Finding the share of Re replaced by Os that gives Re (hcp) a target density of states near the Fermi level

Target: a density of states near the Fermi level of 0.77 states/eV per atom ± 0.01 states/eV per atom for Re (hcp). The setting varied is share of Re replaced by Os, and each run is an LAK calculation in VASP 6.6.1. Structures were taken as relaxed with r2SCAN prior to the calculations reported here. The available settings are limited to 0, 12.5, 50 and 87.5 %.

At 12.5 %, the starting point, the result is 0.72 states/eV per atom. This is too low, and a single run does not show which direction to take, so a second run is made at 0 %. It gives 0.77 states/eV per atom. That lies close enough to 0.77 states/eV per atom, and the search stops after two runs.